Search for the pressure that gives Fe2NiSi (F-43m) a target change in volume per atom

The question is at which pressure the change in volume per atom of Fe2NiSi (F-43m) reaches -2.43 %, within 0.30 %. Calculations with PET-OMat-S in UPET 0.3.1 answer it. Runs are possible only at the following settings: 5, 10, 15 and 20 GPa.

The first run is made at 10 GPa. It gives -4.75 %. This value is too low. One run does not show which way to go. A second run is therefore made at 20 GPa. It gives -8.72 %. A straight line through the last two runs reaches the target at about 4.2 GPa. The nearest available setting is 5 GPa. It gives -2.51 %. With -2.51 %, the run at 5 GPa matches the target of -2.43 %. No further runs are needed.